# Selecting one of the crystals of space group P6/mmm that contain nickel by its volume per atom

The aim of this search is a volume per atom of 13.32 Å³ within 0.20 Å³ among 16 crystals of space group P6/mmm that contain nickel. The volume per atom of each candidate was calculated individually with PBE in VASP 6.6.1.

Each candidate's mean atomic mass is known in advance, as shown in the table below.

| candidate | mean atomic mass (u) |
|---|---|
| HoAl3Ni2 | 61 |
| BaIn9Ni2 | 107 |
| SmCoNi3C | 66 |
| LuNi5 | 78 |
| Lu3Ni11B4 | 67 |
| SrZrNi10 | 64 |
| Y3Ni13B2 | 58 |
| Ca2Ni7B3 | 44 |
| FeNiSn2 | 88 |
| Nd2Ni9B6 | 52 |
| YZn2Fe2Ni | 65 |
| CaNi4B | 48 |
| HfNi6Si2Ge4 | 67 |
| LaDyNi8B2 | 66 |
| HoNi4B | 68 |
| NaNi3B | 42 |

For crystals of space group P6/mmm that contain nickel, earlier calculations show that the volume per atom mostly rises with the mean atomic mass: a higher mean atomic mass usually comes with a larger volume per atom. This guided my choice.

Starting with FeNiSn2, I obtain 17.83 Å³. Because this is too high, I picked LaDyNi8B2 next, with a lower mean atomic mass (66 u). The calculation yields 12.70 Å³. From a linear estimate based on the last two results, the target corresponds to a mean atomic mass near 69 u. The closest remaining candidate is HoNi4B, with 68 u. Its result is 12.27 Å³. The result of HoNi4B departs from the expected trend and moves away from the target, so more than the mean atomic mass is involved. The search went on. Since the result falls short of the target, the next candidate has a higher mean atomic mass. I took LuNi5 (78 u) and obtained 13.37 Å³. With this result, the crystal meets the target value 13.32 Å³, and no further candidates were needed.